At which share of Rb replaced by Li does RbI (rock salt) reach a Young's modulus of 36.5 GPa, to within 1.0 GPa? This is settled by PET-OMAD-S calculations run in UPET. Available settings for the runs: 0, 25, 75 and 100 %, and no others.

At 75 %, the first calculation returns 22.8 GPa. This falls short of the target, but a single result does not fix the direction, so the second calculation is placed at 0 %. It comes out at 12.9 GPa. Since the value moved the wrong way, 100 %, on the other side, is tried next and gives 36.5 GPa. This meets the tolerance. Search finished.